### Finding the biaxial strain in the (0001) plane that gives ZnCO3 (R-3c) the wanted maximum zone-centre phonon frequency without LO shift

To find out which biaxial strain in the (0001) plane brought the maximum zone-centre phonon frequency without LO shift of ZnCO3 (R-3c) to 1401.75 cm⁻¹ (within 1.00 cm⁻¹), I did a series of calculations in the unnamed code with r2SCAN. Only the settings -0.8, 0, +0.8 and +1.6 % were available for runs, so I could not check anything in between.

Starting at 0 %, I got 1416.78 cm⁻¹. Too high, and one point was not enough to know the direction. A second run at +1.6 % gave 1401.34 cm⁻¹. That was within the tolerance of the target, so the search stopped there.